## Determination of the share of Al replaced by Ge that sets the distance to the site's neighbours of Al2SbAs (Cm)

Target: a distance to the site's neighbours of 2.6453 Å for Al2SbAs (Cm), within 0.0100 Å. Variable: share of Al replaced by Ge. Method: PBE in the unnamed plane-wave code. Only the settings 0, 4.17, 8.33 and 16.67 % are accessible to the calculations.

Run 1 is made at 16.67 %. Result: 2.6969 Å. The first run used the outermost setting and gave a value that is too high. Only settings on one side remain, so the next run uses 4.17 %. It gives 2.6674 Å. The value approached the target but did not reach it. The next setting, 0 %, lies further on and gives 2.6117 Å. The target of 2.6453 Å lies between the results for 0 % and 4.17 %, two neighbouring settings, but neither result is within the tolerance. The search ends without a match. The closest result is 2.6674 Å, from 4.17 %. A straight line between the two results reaches 2.6453 Å at about 2.5 %.

Below, the complete sequence of runs is given as a table, from first to last.

| share replaced (%) | mean distance to neighbours (Å) |
|---|---|
| 16.67 | 2.6969 |
| 4.17 | 2.6674 |
| 0 | 2.6117 |